**Setting the mean nearest-neighbour distance of W3MoO12 (P4/mmm) by adjusting the strain along [001] under uniaxial stress**

At what strain along [001] under uniaxial stress does W3MoO12 (P4/mmm) get a mean nearest-neighbour distance of 1.919 Å, within 0.001 Å? Calculations with SevenNet-l3i5 in SevenNet answer that. Runs were only possible at -3, -2, -1 and 0 %, so the answer is limited to those points.

I began at 0 % and got 1.928 Å. So far the result is too high, and stretching a crystal usually moves its atoms apart. That points to -2 %, and running it gave 1.911 Å. The last two results, joined by a straight line, hit the target at roughly -1.1 %. So next is -1 %, giving 1.920 Å. With that, the target is met within tolerance and no further runs are needed.